At which pressure does the effective electron mass of Cu2Se (Pn-3m) come to 0.253 mₑ, within 0.004 mₑ? This was determined from r2SCAN calculations performed in the unnamed plane-wave code. Runs are available at 0, 1.5, 3 and 4.5 GPa and at no other settings.

The first run was performed at 0 GPa and gave 0.355 mₑ. An extreme setting was used for the first run, and its value exceeded the target. The remaining candidates therefore all lay to one side of it. Moving to 1.5 GPa gave 0.262 mₑ.

Since the step did not go far enough, the next point was taken beyond it, at 3 GPa, giving 0.252 mₑ. With this value inside the tolerance, the search was concluded.